The goal is a density of 4.80 g/cm³ for Si2Ge2SnC (I-4m2), within 0.01 g/cm³. We vary the biaxial strain in the (001) plane and calculate each setting with PBEsol in GPAW 26.7.0. The workflow accepts only -1.6, -0.8, 0, +0.8 and +1.6 % as settings, so the answer has to come from this list.

The first run, at 0 %, gives 4.86 g/cm³.
So far the result is too high. We know that stretching a crystal usually lowers its density, so the next run uses +1.6 % and gives 4.80 g/cm³.
This meets the target of 4.80 g/cm³ within the tolerance, which ends the search after two runs.